Which of these 14 crystals of three elements has a minimum direct gap of 2.090 eV, within 0.200 eV? We calculate the minimum direct gap one candidate at a time, using HSE06 in PySCF. All geometries come from a prior relaxation with PBEsol.

For every candidate, the mean atomic mass is known in advance. It is given below.

| candidate | structure | mean atomic mass (u) |
|---|---|---|
| Ga2InP3 | Imm2 | 58 |
| ZrNF | half-Heusler | 41 |
| GaAlAs2 | Pmc2_1 | 62 |
| Au4BrN | P-43m | 147 |
| HgCdSe2 | P-4m2 | 118 |
| BaPbS2 | R-3m | 102 |
| SrCaO2 | P-6m2 | 40 |
| CaLiF3 | cubic perovskite | 21 |
| Ag4BrN | P-43m | 88 |
| Al2AsP | P3m1 | 40 |
| Cd2HgTe3 | I-4m2 | 135 |
| ScInN2 | P3m1 | 47 |
| CsSnBr3 | cubic perovskite | 98 |
| AlBN2 | P-4m2 | 16 |

Earlier results on crystals of three elements are used here. In that group, the minimum direct gap is mostly smaller where the mean atomic mass is higher.

1. Au4BrN is calculated first and gives 1.853 eV.
2. Too low. Next is a crystal with a lower mean atomic mass: Cd2HgTe3, at 135 u. It gives 0.847 eV.
3. The result for Cd2HgTe3 moved away from the target, against the rule of thumb. The mean atomic mass does not decide alone. The search continues. Since the value is too low, HgCdSe2 is calculated next for its lower mean atomic mass of 118 u. The result is 0.349 eV.
4. For HgCdSe2 the result moved away from the target. The mean atomic mass is a rough guide only. We continue. Since the value lies below the target, Ag4BrN is chosen for its lower mean atomic mass of 88 u. Its result is 1.235 eV.
5. The last two results, on a straight line, point to a mean atomic mass of about 59 u. Ga2InP3 (58 u) is nearest and gives 2.090 eV.

This is the crystal in question, and the search is done.